Exercise: choosing among crystals of space group I-4m2 by effective electron mass

Problem: 11 crystals of space group I-4m2 are candidates for an effective electron mass of 0.602 mₑ, within 0.060 mₑ. We calculate them one by one with PBE in CP2K.

Start from minimum direct gap, known for each candidate from earlier calculations.

```
candidate   minimum direct gap (eV)
ZrHf2SiO8                     4.119
ScTaSi2O8                     3.815
ZnCd2Se3                      0.587
LaV2InO8                      2.078
Hf2SiPbO8                     1.974
AlIn2P3                       1.110
Al2GaSb3                      0.594
MgCd4TeS4                     0.631
Al2GaSbAs2                    0.743
SnSiO4                        2.220
HfGeO4                        2.892
```

Guide: in earlier results for crystals of space group I-4m2, the effective electron mass is mostly larger where the minimum direct gap is larger. Calculating ScTaSi2O8 first yields an effective electron mass of 1.762 mₑ. Too high, so the next pick has a smaller minimum direct gap: Al2GaSbAs2, 0.743 eV, giving 0.059 mₑ. A straight line through the last two results puts the target at a minimum direct gap of about 1.723 eV. Of the crystals left, Hf2SiPbO8 comes nearest (1.974 eV), and it gives 0.632 mₑ. The search ends here: this crystal is the one sought, after three runs.